# Selecting a crystal by density among crystals of space group P2

Here, 8 crystals of space group P2 are candidates, and the task is to find one whose density is 7.414 g/cm³, within 0.060 g/cm³. Density is calculated for each in turn with r2SCAN in GPAW 26.7.0.

For every candidate, the mean atomic mass is known in advance:

<table>
<tr><th>candidate</th><th>mean atomic mass (u)</th></tr>
<tr><td>TiVMoSi6</td><td>40.36</td></tr>
<tr><td>ZrTiWSi6</td><td>54.60</td></tr>
<tr><td>TiNbMoSi6</td><td>45.03</td></tr>
<tr><td>ZrHfTi2Si4Ge4</td><td>64.03</td></tr>
<tr><td>ZrTiMoSi6</td><td>44.84</td></tr>
<tr><td>TiTaMoSi6</td><td>54.81</td></tr>
<tr><td>HfTiWSi6</td><td>64.30</td></tr>
<tr><td>ZrTiNb4Si12</td><td>47.10</td></tr>
</table>

Among crystals of space group P2, a higher mean atomic mass has mostly gone with a higher density in earlier results. The search uses this as a guide.

1. First, TiNbMoSi6 is calculated, giving 5.346 g/cm³.
2. HfTiWSi6 follows, as its mean atomic mass of 64.30 u is higher and the last result was too low. The result is 7.392 g/cm³.

The search is complete, since this crystal's result is within the tolerance.